On the choice of pressure that gives Cs2Ge2Br3Cl3 (P-4m2) a desired band gap

We ask what pressure brings the band gap of Cs2Ge2Br3Cl3 (P-4m2) to 0.71 eV, allowing a deviation of 0.02 eV. The answer is sought through calculations with PBE in Quantum ESPRESSO 7.5. Runs are possible at no settings other than 0, 0.5, 1, 1.5 and 2 GPa, so the question can be answered only to within the spacing of this set.

The first run, at 0.5 GPa, gives 0.80 eV. This is too high, and since a single run does not show which way to go, a second run is made at 0 GPa. It gives 0.89 eV. Drawing a straight line through the last two points, one expects the target near 1.00 GPa. The run at 1 GPa, the nearest setting to this, yields 0.72 eV. That is close enough to 0.71 eV, so no further run is needed.